## Which of the crystals of space group I-4m2 has the wanted elastic constant C33

We look for a crystal among 11 crystals of space group I-4m2 whose elastic constant C33 is 472 GPa, to within 20 GPa. Candidates are calculated one by one with LDA in VASP. We already have the formation energy of every candidate from earlier calculations. These values are:

| candidate | formation energy (eV/atom) |
|---|---|
| Ga3As2P | -0.3419 |
| GaB2PN2 | -0.5264 |
| Si5Sn | 0.0963 |
| ZrGeO4 | -2.8353 |
| SiGe9 | 0.0086 |
| Ga3AsP2 | -0.3766 |
| YTaO4 | -3.5702 |
| LuTaSi2O8 | -3.3797 |
| Mg2CdHg2Te5 | -0.4538 |
| In3AsP2 | -0.2092 |
| Al2InAs3 | -0.3674 |

For crystals of space group I-4m2, earlier results suggest that a higher formation energy usually comes with a lower elastic constant C33, and the search follows this.

1. The search begins with Si5Sn, and the result is 137 GPa.
2. Since the value falls short of the target, LuTaSi2O8 was taken next because of its lower formation energy of -3.3797 eV/atom. The result is 514 GPa.
3. A linear estimate from the last two results points to a formation energy of about -2.9925 eV/atom. The closest candidate left is ZrGeO4, at -2.8353 eV/atom. It gives 274 GPa.

No candidate was found. Going by the results collected and the rule used to choose candidates, a crystal that meets the target would have a formation energy between -3.3797 eV/atom and -2.8353 eV/atom. None of the candidates still untried falls there. The best result, 514 GPa, belongs to LuTaSi2O8.